Using VASP 6.6.1 at the PBE+D3(BJ) level, I search for the shear strain between [100] and [010] that brings the mean nearest-neighbour distance of VPtTe4 (P2/m) to 2.6797 Å, with a tolerance of 0.0007 Å. For this question I was limited to 0, +2.25, +4.5 and +6.75 %.

The initial run at +2.25 % gives a value of 2.6905 Å. The value lies above the target. With only one point I cannot tell the direction, so I try +4.5 % next and obtain 2.6856 Å. The last two runs, joined by a straight line, put the target at roughly +7.2 %. At +6.75 %, the nearest available setting, I find 2.6795 Å. This matches the target of 2.6797 Å within the tolerance, so I stopped the search after three runs.